Target volume per atom of Mg2TeS (P3m1) and the corresponding biaxial strain in the (0001) plane

The aim is to establish, by PBEsol calculations in the unnamed plane-wave code, the biaxial strain in the (0001) plane at which the volume per atom of Mg2TeS (P3m1) equals 27.842 Å³ to within 0.040 Å³. Calculations can only be run at the following settings: -2, -1, 0, +1 and +2 %.

We began at 0 %, which gives 27.526 Å³. Because stretching a crystal usually gives it more volume, a value that is too low points towards +1 %. That setting is run next and yields 27.754 Å³. The step helped but did not go far enough. The next run, at +2 %, gives 27.939 Å³. No available setting is acceptable. The results for +1 % and +2 %, adjacent in the range, lie either side of the target of 27.842 Å³ but both outside tolerance. +1 % gives the nearer value, 27.754 Å³, and linear interpolation suggests about +1.5 %.

The table below lists each run in turn, from first to last.

| strain (%) | volume per atom (Å³) |
|---|---|
| 0 | 27.526 |
| 1 | 27.754 |
| 2 | 27.939 |